The question is at which biaxial strain in the (100) plane the minimum direct gap of TiO2 (Pnma) reaches 2.59 eV, within 0.01 eV. We answer it with LDA calculations in VASP. Just so it's clear, the relaxation of the structures was done earlier, with HSE06. Runs exist for -1, 0, +1 and +2 %. Those are the only settings we can pick from.

So first we try 0 %. That gives 2.55 eV. The result is too low. To find out which direction helps, we make a second run at +1 %, which comes out at 2.53 eV. That moved us the wrong way, so we try −1 %, on the other side, and get 2.59 eV. This result is within the tolerance, which ends the search.

The table below gathers the runs we just walked through, listed in the order they were done.

| strain (%) | minimum direct gap (eV) |
|---|---|
| 0 | 2.55 |
| 1 | 2.53 |
| −1 | 2.59 |